We have 12 crystals that contain molybdenum and want the one whose volume per atom is 14.011 Å³, give or take 0.300 Å³. Using PET-OMat-S in UPET, we compute the volume per atom candidate by candidate.

We start from the known mean atomic mass of each candidate:

| candidate | structure | mean atomic mass (u) |
|---|---|---|
| Ta6Mo | C2/m | 168.8 |
| W3Mo5N8 | Pm | 71.5 |
| ZrCr4Mo3N8 | Cm | 43.7 |
| Mo5Ge3 | I4/mcm | 87.2 |
| Al2Co3Mo | P4/mmm | 54.5 |
| WMoO6 | P4/mmm | 47.0 |
| RuMoGe2 | P2_1 | 85.6 |
| VCo2MoSb4 | P-6m2 | 94.0 |
| Nb3Al2Mo3 | R32 | 77.6 |
| MgFeCuMo | P4mm | 59.9 |
| VNi4Mo | Pmmm | 63.6 |
| Ti2Co3Mo3 | Amm2 | 70.0 |

The choice is guided by earlier results for crystals that contain molybdenum, in which those with a higher mean atomic mass mostly have a larger volume per atom.

Our first calculation, for Ta6Mo, gives 17.875 Å³.

That is too high, so next we take a crystal with a lower mean atomic mass: VCo2MoSb4, whose mean atomic mass is 94.0 u. It gives 18.473 Å³.

For VCo2MoSb4, the value went the wrong way despite the rule of thumb. Clearly the mean atomic mass does not decide everything, and the search continues. Since the result is above the target, we pick ZrCr4Mo3N8, with a lower mean atomic mass of 43.7 u. Result: 9.495 Å³.

The last two results, joined by a straight line, suggest a mean atomic mass of about 69.0 u. Nearest among the rest is Ti2Co3Mo3 with 70.0 u, and it comes out at 13.940 Å³.

So this is the crystal we wanted, and the search ends here.